Setting the mean nearest-neighbour distance of Nb (bcc) by thickness of a film with (311) faces

At which thickness of a film with (311) faces does the mean nearest-neighbour distance of Nb (bcc) reach 2.527 Å, within 0.008 Å? Calculations with PET-OMAD-S in UPET 0.3.1 are used to find out. The available settings are limited to 4, 4.5, 5 and 5.5 Å.

The first run, at 5.5 Å, gives 2.690 Å. Run one used an extreme setting, and its value was too high. That leaves settings on one side only, and 5 Å comes next, giving 2.656 Å.

Still not far enough, although the direction was right. At 4 Å, the result is 2.533 Å. That falls within tolerance, which finishes the search in three runs.